## Matching a target Fermi velocity within a set of crystals that contain copper

The task is to find, among 10 crystals that contain copper, a crystal whose Fermi velocity is 1.44 ×10⁵ m/s within 0.20 ×10⁵ m/s. We use PW91 in SIESTA 5.4.2 and calculate one candidate after the other. For the geometry, we used structures that had already been relaxed with PBE. We already know the mean atomic mass of all candidates. They are listed below.

```
candidate	structure	mean atomic mass (u)
LiTiNiCu	P4mm	44.26
GaCuO2	P3m1	41.32
Cu3Pd	Cu3Au type	74.26
TiZnNiCu	P4mm	58.87
LuInCu2	Heusler	104.22
TiCoCu2	Pmmm	58.47
AlCoCu	half-Heusler	49.82
TiCdNiCu	P4mm	70.63
ScInCu2	Heusler	71.72
TiGaNiCu	P4mm	59.96
```

Among crystals that contain copper, earlier results show the Fermi velocity mostly rising with the mean atomic mass: a higher mean atomic mass usually means a higher Fermi velocity. This guides the search.

Our first run is for LiTiNiCu, which gives 3.28 ×10⁵ m/s.

The result is above the target. We therefore pick a crystal with a lower mean atomic mass, GaCuO2 (41.32 u), and get 1.35 ×10⁵ m/s.

This is within the tolerance, so this crystal is the one we were looking for.